Which of these 11 films that contain aluminium has an electron affinity of 3.78 eV, within 0.04 eV? We calculate the electron affinity with r2SCAN+D3(BJ)-ATM in the unnamed code, one candidate at a time. Before starting, it helps to look at what is already known. The mean nearest-neighbour distance of each candidate has been calculated before and is given below.

```
candidate         crystal structure                    film  mean nearest-neighbour distance (Å)
AlInSbAs(11-20)                P3m1                  15.3 Å                                2.540
AlGaIn4As6(010)                  Cm                  18.9 Å                                2.514
AlGaCu2O4(11-20)              P-3m1                   5.9 Å                                1.823
ZnAlPS(11-20)                   R3m                   5.7 Å                                2.277
TaAlO4(001)                    C2/m                  18.4 Å                                1.859
AlCuSe2(110)                  I-42d                   8.0 Å                                2.347
Al3InBAs5(11-20)                R3m                   5.9 Å                                2.314
Al2SiGeO7(010)                   Cm                  11.8 Å                                1.705
AlGa2As3(100)                  Imm2                   4.0 Å                                2.384
SrAlGaSe4(100)               P4/nbm                  15.3 Å                                2.514
YSc4AlN6(110)                     –  9 Å, Al at the surface                                2.113
```

The search is guided by a trend seen in earlier results for films that contain aluminium, where a larger mean nearest-neighbour distance mostly goes with a larger electron affinity.

The search starts at SrAlGaSe4(100), and the electron affinity we obtain is 3.84 eV. The result is above the target, so the next candidate should have a smaller mean nearest-neighbour distance. We take AlCuSe2(110), whose mean nearest-neighbour distance is 2.347 Å, and get 3.77 eV. That is within the tolerance, so this crystal is the one we wanted.